Which biaxial strain in the (0001) plane gives BP (wurtzite) the minimum direct gap we want

This search looks for the biaxial strain in the (0001) plane that gives BP (wurtzite) a minimum direct gap of 2.616 eV, within 0.010 eV. All runs use PBE in Quantum ESPRESSO. Only a fixed set of settings is available for runs, namely -2, -1, 0, +1 and +2 %.

Our first run is at 0 %, with a result of 2.746 eV. The value is too high, but one run does not show the direction. We try -1 % next and get 2.810 eV. A linear estimate from the last two runs gives about +2.0 %. The nearest setting we can use is +2 %, and it gives 2.616 eV. This is close enough to the target of 2.616 eV, which ends the search after three runs.